Target: a transverse strain of 0.152 % ± 0.030 % for Ta3CN2 (C2/m). Setting varied: strain along [100] under uniaxial stress. Method: r2SCAN, run in VASP. The accessible settings are limited to -1, -0.5, +0.5 and +1 %.

First run: +0.5 %, giving −0.140 %. So far the value is too low, and a crystal that is stretched in one direction usually shrinks across it. Hence the next run uses −1 %. Result: 0.293 %. A linear estimate from the last two runs gives about −0.51 %. The next run uses the nearest setting, −0.5 %, and gives 0.136 %. This matches the target of 0.152 % within the tolerance, so the search ends after three runs.